I want the biaxial strain in the (001) plane at which Si3Ge (Cm) has a density of 3.30 g/cm³, to within 0.01 g/cm³. To find it, I run Tersoff calculations in LAMMPS 22 Jul 2025. The settings available to me are -3, -2, -1 and 0 %, and nothing in between.

The first run, at 0 %, gives 3.16 g/cm³. −1 % is the next setting I try, because the value is too low and stretching a crystal usually lowers its density. It yields 3.20 g/cm³. The straight line through the last two runs crosses the target at about −3.5 %. I therefore calculate at −3 %, the nearest setting, which yields 3.30 g/cm³. The result lies within the tolerance, and I end the search.

For reference, here are all the runs described above, in the order they were carried out.

| strain (%) | density (g/cm³) |
|---|---|
| 0 | 3.16 |
| −1 | 3.20 |
| −3 | 3.30 |